Which biaxial strain in the (0001) plane gives Al2AsP (R3m) an in-plane stress of -0.861 GPa, within 0.200 GPa? We find out by calculation with PBEsol in VASP. Runs are available only at -1, -0.5, +0.5 and +1 %.

The search starts at +0.5 %, which gives 0.916 GPa. So far the value is too high. We know that more stretching needs more tensile stress. The search therefore moves to -1 %. The result is -1.701 GPa. Fitting a straight line to the last two runs gives about -0.52 %. So the next run is at -0.5 %. It gives -0.803 GPa. This meets the target within the tolerance. The search took three runs.